At which biaxial strain in the (010) plane does the reflectance at 589 nm of AgAuS2 (C2/m) come to 44.7 %, within 0.2 %? We answer this with rev-vdW-DF2 runs in VASP 6.6.1. The only settings we can calculate are 0, +0.75, +1.5 and +2.25 %.

Starting point 0 %. Result: 47.0 %.

At the extreme setting tried first, the value is too high, so only one direction is open. The next run takes +1.5 % and returns 44.8 %.

The result falls within the tolerance, and the search ends.